Target minimum direct gap of WMoS4 (single layer): determination of the strain along the line at right angles to a shortest lattice vector under uniaxial stress

Target: a minimum direct gap of 1.777 eV for WMoS4 (single layer), within 0.004 eV, set by strain along the line at right angles to a shortest lattice vector under uniaxial stress. Runs use PBEsol in GPAW. Settings other than -0.75, 0, +0.75 and +1.5 % are not available.

At 0 %, the first result is 1.805 eV. Too high, with no direction known from one run. A second run at +0.75 % gives 1.775 eV. This meets the target within the tolerance, and no further runs are needed.